The question for Si3SnC4 (Amm2) is at which strain along [100] under uniaxial stress its transverse strain reaches −0.303 %, within 0.030 %. We answer it with PBEsol calculations in GPAW. The available settings are -1.6, -0.8, +0.8 and +1.6 %, and any answer must come from this list.

The search begins at +0.8 %, with a result of −0.148 %.
Our current value was too high. Physics helps here: a crystal that is stretched in one direction usually shrinks across it. That fixes the side of the next setting, +1.6 %, and the run there gave −0.299 %.
This lies close enough to the target value of −0.303 %, so no further runs are needed.